At which biaxial strain in the (11-20) plane does the volume per atom of YZn3As2P (P-6m2) come to 25.73 Å³, within 0.03 Å³? This is determined with PET-OMAD-S in UPET. Calculations are available for 0, +0.75, +1.5 and +2.25 % only.

The first calculation, at 0 %, results in 25.30 Å³. It is known that stretching a crystal usually gives it more volume. As the current value is too low, +0.75 % is run next and gives 25.51 Å³.

Linear estimation from the last two results gives about +1.54 %. At +1.5 %, the nearest setting available, 25.73 Å³ is obtained. With this, the tolerance is satisfied. In total, three runs were made.